Which of the 12 crystals of space group P3 reaches a minimum direct gap of 2.28 eV, within 0.10 eV, follows from calculations with PBEsol in Quantum ESPRESSO, run for one candidate at a time.

The table below gives the known mean atomic mass for all candidates.

```
candidate     mean atomic mass (u)
Si3Ge3N8                      29.6
BaLi2MgAsPO8                  29.2
Li2MgPbAsPO8                  34.2
Ti2GeSnO8                     34.6
Si3SnO8                       27.6
CaLi2MgAsPO8                  22.3
Na6S5O                        26.2
Si3GeO8                       23.7
AlGaIn4N6                     53.3
Sc2AlGa3PN5                   35.6
SrLi2MgAsPO8                  25.7
TiSi2SnO8                     29.2
```

Earlier results for crystals of space group P3 show that those with a higher mean atomic mass mostly have a smaller minimum direct gap. This guides the choice of candidates.

The search starts with Ti2GeSnO8, whose minimum direct gap comes out at 3.67 eV. Since the value lies above the target, the search picks Sc2AlGa3PN5, whose mean atomic mass of 35.6 u is higher. It gives 2.28 eV. With this match, the search concludes after two runs.